The aim is to find the biaxial strain in the (100) plane at which the mean nearest-neighbour distance of MnCu2Sn (Cmcm) reaches 2.6503 Å, to within 0.0020 Å. Calculations with r2SCAN in VASP are used for this. The available settings are limited to -2.25, -1.5, -0.75 and 0 %.

The search starts at 0 %, which gives 2.6709 Å.

So far the value is too high. It is known that stretching a crystal usually moves its atoms apart. Accordingly, -1.5 % is tried next and gives 2.6495 Å.

That is close enough to 2.6503 Å, and the search finishes here.